A search among crystals of space group P2_1 that contain oxygen for a crystal with a given band gap

Among 10 crystals of space group P2_1 that contain oxygen, we seek one whose band gap equals 2.571 eV within 0.060 eV. The band gap is computed with PBEsol in the unnamed code, for a single candidate per run.

The following table gives the known mean atomic mass of the candidates.

```
candidate     mean atomic mass (u)
ScTaO4                       48.32
SiGeN2O                      28.95
NbAlO4                       30.65
LaNbO4                       49.30
LaTaO4                       63.98
HfSi2GeO8                    36.27
TiSiO4                       23.32
YTaO4                        55.64
ScNbO4                       33.64
Mg2AlInP2O10                 25.77
```

Previous results for crystals of space group P2_1 that contain oxygen suggest a rule we can use here: a higher mean atomic mass mostly comes with a smaller band gap. We pick candidates accordingly.

We start with LaNbO4 and obtain a band gap of 3.309 eV. The value exceeds the target. A candidate with a higher mean atomic mass is LaTaO4 (63.98 u), and its result is 2.535 eV. This crystal is therefore the one we were looking for, and the search ends after two runs.